## Tuning the mean nearest-neighbour distance of GaAlAs2 (P-4m2) by biaxial strain in the (110) plane

Problem: find the biaxial strain in the (110) plane for which the mean nearest-neighbour distance of GaAlAs2 (P-4m2) equals 2.429 Å within a tolerance of 0.003 Å. Calculations use r2SCAN in the unnamed code. Consider only -3, -1.5, 0, +1.5 and +3 %, since runs at any other setting are not possible here.

The run at 0 % returns 2.456 Å.

The value so far is too high. Since stretching a crystal usually moves its atoms apart, the next setting is −3 %. It gives 2.429 Å. Since this agrees with the target 2.429 Å within the tolerance, the search stops here.